# YSc2GaN4 (I4/mmm): finding the biaxial strain in the (100) plane that gives a chosen minimum direct gap

Goal: find the biaxial strain in the (100) plane at which YSc2GaN4 (I4/mmm) has a minimum direct gap of 0.343 eV (±0.009 eV). All runs used LDA in CP2K 2026.2. Relaxation was done separately, with PBEsol. Runs are only available at -3, -2, -1 and 0 %.

A first run at 0 % gives 0.401 eV. The value from the first run, at the edge of the available settings, is too high. That leaves one direction only, and -2 % gives 0.283 eV. A straight line through the last two runs reaches the target at about -1.0 %. The nearest available setting is -1 %, which gives 0.343 eV. That is within the tolerance, so the search stops here.